Finding the thickness of a film with (100) faces that gives Cd4HgTe5 (I-4) the wanted mean nearest-neighbour distance

The task here is to find the thickness of a film with (100) faces at which Cd4HgTe5 (I-4) has a mean nearest-neighbour distance of 2.716 Å, allowing 0.003 Å either way. The calculations use PBEsol in the unnamed plane-wave code. The settings at which I am able to carry out runs are 5.1, 10.3, 15.4 and 20.5 Å.

I begin at 15.4 Å, which gives 2.746 Å. The value so far is too high, but I do not yet know which way to go. A second run at 10.3 Å gives 2.717 Å. This result lies within the tolerance of the target value, so no further run is needed.